**Search among crystals that contain tin for a target band gap**

Sought: one of 8 crystals that contain tin with a band gap of 0.731 eV, within 0.100 eV. Candidates are calculated one at a time with PBEsol in GPAW 26.7.0. Before these calculations, each structure was relaxed with r2SCAN. For all candidates the mean atomic mass is known and listed below.

```
candidate	mean atomic mass (u)
Hf2Sn2TeSe4S3 (P1)	94.5
Li2BeSnS4 (I-4)	33.7
ZnHgSnTe3 (Cm)	127.9
GeSn (P-3m1)	95.7
ZrHfSn2O8 (Pmm2)	52.9
ZnSnTeSe (P4/mmm)	97.7
GeSn (Amm2)	95.7
Zr2SnPb3O9 (Cm)	71.1
```

The choice is guided by earlier results for crystals that contain tin: a higher mean atomic mass usually comes with a smaller band gap.

First candidate: Li2BeSnS4. Its band gap comes out as 2.497 eV. The value lies above the target, so Zr2SnPb3O9 is chosen for its higher mean atomic mass, 71.1 u. It yields 2.914 eV. The rule of thumb fails for Zr2SnPb3O9, whose result lies further from the target. The mean atomic mass is not the only factor. Since the result was too high, we chose ZnHgSnTe3, with a higher mean atomic mass of 127.9 u. It gave 0.700 eV. The result is within the tolerance. This crystal is the one sought, found after three runs.